### On the dependence of the lattice parameter b of Cd3Te2S (Cm) on pressure

The aim is to find, by calculation with optB88-vdW in SIESTA 5.4.2, the pressure for which the lattice parameter b of Cd3Te2S (Cm) equals 4.4948 Å within 0.0030 Å. Calculations are available at 0, 0.5, 1 and 2 GPa and at no other settings.

The first run, at 0 GPa, gives 4.5278 Å.

With the current result too high, the next step follows from the fact that pressure usually shortens the lattice parameters. That step is 0.5 GPa, and its value is 4.5104 Å.

The linear estimate from the last two runs is about 0.95 GPa, and the nearest available setting, 1 GPa, yields 4.4928 Å.

This lies within the tolerance of the target, and the search ends after three runs.